We sought the biaxial strain in the (010) plane at which the density of CoPt3Si4 (P2_1/m) reaches 10.989 g/cm³ within 0.010 g/cm³, using PBEsol calculations in VASP. Calculations are available only at the following settings: 0, +1, +2 and +3 %.

The first run, at 0 %, gives 11.231 g/cm³. Because stretching a crystal usually lowers its density, a value that is too high indicates on which side the target lies. The next run was therefore made at +2 % and yielded 11.053 g/cm³. A linear estimate from the last two results places the target near +2.7 %. At the closest available setting, +3 %, we obtain 10.983 g/cm³. This lies within the tolerance of the target value, and the search therefore stops here.